Calculations with HSE06, run in VASP 6.6.1, are used here to find the biaxial strain in the (0001) plane that brings the band gap of CaMg2N2 (P-3m1) to 3.42 eV within 0.01 eV. Structural relaxation was done beforehand, with PBEsol. The search is confined to -2.4, -1.6, -0.8 and 0 %, as these are the only settings at which runs can be made.

To begin with, a calculation at -0.8 % yields 3.36 eV. Since the result falls short and one run cannot tell the direction, another run at -2.4 % is made. The result is 3.44 eV.

Since -2.4 % and -0.8 % bracket the target, -1.6 %, which lies between them, comes next. The result is 3.42 eV. That meets the target within the tolerance, so no further runs are needed.